Goal: an ionisation energy of 5.30 eV ± 0.01 eV for WMoSe4 (single layer), by varying the biaxial strain in its plane. Calculations: WC, GPAW. The search is restricted to the settings 0, +1, +2 and +3 %.

Start at 0 %, which gives 5.25 eV. With the extreme setting the value is too low, which leaves settings on one side only. +2 % comes next and gives 5.35 eV. Drawing a straight line through the last two results gives roughly +1.0 %. The closest setting, +1 %, yields 5.30 eV. The target of 5.30 eV is met within the tolerance, and the search stops here.